The change in volume per atom of point defects in crystals that contain selenium: a search for a target value

Our goal is a change in volume per atom of 0.929 %, within 0.200 %, and the candidates are 10 point defects in crystals that contain selenium. Each is calculated separately with PBE+D3(BJ) using VASP.

From earlier calculations, we know the distance to the site's neighbours of each candidate. The values are collected in the table below.

```
candidate   crystal structure                                             defect  mean distance to neighbours (Å)
In4TeSeS2                P3m1                         As-doped, cell of 32 atoms                            2.644
Al2Se2BrCl               Pmm2  6.25% Sb, −1.2% biaxial strain in the (001) plane                            2.685
WMoSe4                  P-3m1                         Cl-doped, cell of 36 atoms                            2.489
GaInSeS                   R3m                          I-doped, cell of 28 atoms                            2.825
WMoTe2Se2                Imm2                                            12.5% P                            2.410
TaW3Se4S4                P3m1                         In-doped, cell of 36 atoms                            2.676
TaSbSe2S2               P-6m2                                              25% I                            3.238
Pt3Se5S                  P3m1                         Cl-doped, cell of 36 atoms                            2.589
Pt2SnSe6                P-3m1                         Sb-doped, cell of 36 atoms                            2.642
V2SeS3                   P3m1                         Te-doped, cell of 24 atoms                            2.672
```

The choice of candidates is guided by what earlier results show for point defects in crystals that contain selenium, namely that those with a larger distance to the site's neighbours mostly have a larger change in volume per atom.

Taking WMoTe2Se2 with 12.5% P first, we obtain -1.334 %. Since the value lies below the target, we turn to a crystal with a larger distance to the site's neighbours, namely Sb-doped Pt2SnSe6 with 2.642 Å, and obtain 0.420 %. A linear estimate from the last two results places the target at a distance to the site's neighbours of roughly 2.709 Å. Among those left, Al2Se2BrCl with 6.25% Sb, with 2.685 Å, is nearest, and its result is 1.000 %. Al2Se2BrCl with 6.25% Sb meets the target with 1.000 %, after three runs in all.